## Finding the share of Te replaced by Se that gives GaTe (single layer) a chosen lattice parameter a

This section determines the share of Te replaced by Se that brings the lattice parameter a of GaTe (single layer) to 4.00 Å within 0.02 Å. The calculations use SevenNet-0 in SevenNet 0.13.0. Our calculations admit no settings other than 0, 25, 50, 75 and 100 %.

We start the search at 100 %, which gives 3.82 Å.

The search begins at one end of the available settings. The result lies below the target, which points the search inward. The run with 50 % follows and gives 3.99 Å. The result is close enough to the target of 4.00 Å, so no further run is needed.